Task: find the pressure at which the minimum direct gap of Ba2TiSnO6 (P4/mmm) reaches 2.484 eV, within 0.006 eV. Calculations with r2SCAN in the unnamed plane-wave code. Geometry from a prior relaxation with PBE. Runs are available only at 0, 3, 6, 9 and 12 GPa.

Run 1, at 0 GPa: 2.415 eV.

Result of the first run is below the target. That run already sat at the limit of the range, so the search can only move one way. 6 GPa gives 2.486 eV.

That meets the tolerance. No further runs needed.